In this exercise we search among 11 crystals of space group R3 that contain oxygen for one whose minimum direct gap is 3.8 eV within 0.1 eV. Each candidate is calculated in turn with r2SCAN in VASP. The crystal structures used here had been relaxed beforehand with another method, LDA.

The table below gives the mean atomic mass of each candidate, which is known in advance.

<table>
<tr><th>candidate</th><th>mean atomic mass (u)</th></tr>
<tr><td>Li7TaO6</td><td>23.3</td></tr>
<tr><td>Mg2HfGeO6</td><td>39.6</td></tr>
<tr><td>MgTiBi2O6</td><td>58.6</td></tr>
<tr><td>HfTiMn2O6</td><td>43.2</td></tr>
<tr><td>MgSnBi2O6</td><td>65.7</td></tr>
<tr><td>Mg2GeSnO6</td><td>33.6</td></tr>
<tr><td>MgZnGe2O6</td><td>33.1</td></tr>
<tr><td>MgHf2ZnO6</td><td>54.3</td></tr>
<tr><td>Mg2TiGeO6</td><td>26.5</td></tr>
<tr><td>TiPbBi2O6</td><td>76.9</td></tr>
<tr><td>Mg2ZrGeO6</td><td>30.8</td></tr>
</table>

Earlier results for crystals of space group R3 that contain oxygen show that mean atomic mass and minimum direct gap mostly move in opposite directions, so that a higher mean atomic mass tends to go with a smaller value of minimum direct gap. We use this to guide the choice among the candidates.

1. The search opens with MgHf2ZnO6, whose minimum direct gap is 5.3 eV.
2. We are above the target and therefore move to a higher mean atomic mass. For TiPbBi2O6, at 76.9 u, we find 2.6 eV.
3. Joining the last two results by a straight line, we expect the target near a mean atomic mass of 66.9 u. The closest remaining candidate is MgSnBi2O6, at 65.7 u, which yields 3.7 eV.

This crystal is therefore the one we were looking for.